# How a crystal with a target band gap is picked out from crystals that contain fluorine

The question is which of 11 crystals that contain fluorine has a band gap of 8.7 eV, within 0.2 eV. It is answered by calculating the band gap of the candidates one by one, with PBE0@PBE in GPAW. The crystal structures used here had been relaxed beforehand with a different method, PBEsol.

The mean atomic mass of each candidate is already known and is listed in the following table.

| candidate | structure | mean atomic mass (u) |
|---|---|---|
| SrCaGa2H2F8 | I4/mmm | 30.08 |
| Cs2SiF6 | Fm-3m | 45.32 |
| AgBiF4 | Pmn2_1 | 65.47 |
| MgF2 | fluorite | 20.77 |
| RbNaMg2F6 | P4/mmm | 27.11 |
| Ca2MgF6 | Immm | 24.27 |
| CdPtF6 | R-3 | 52.68 |
| NaBrF6 | R-3 | 27.11 |
| CaLiAlF6 | P312 | 20.89 |
| Cs2CdPbF6 | Fm-3m | 69.94 |
| CdF2 | P6_222 | 50.14 |

For crystals that contain fluorine, the mean atomic mass and the band gap have mostly moved in opposite directions in earlier results: a higher mean atomic mass went with a smaller band gap. The next candidate is chosen on this basis.

To begin with, the band gap of Cs2SiF6 is calculated. It is 10.2 eV. A higher mean atomic mass should bring the value down, so CdPtF6 is chosen, with 52.68 u. Its result is 5.1 eV. From the last two results, a straight line suggests a mean atomic mass of about 47.48 u. The candidate closest to this is CdF2, with 50.14 u, and a value of 6.6 eV is found. The search ends without a match. From the results obtained so far and the rule used to guide the search, the wanted crystal is expected to have a mean atomic mass between 45.32 u and 50.14 u, but none of the untried candidates falls in that range. The closest result, 10.2 eV, was obtained for Cs2SiF6.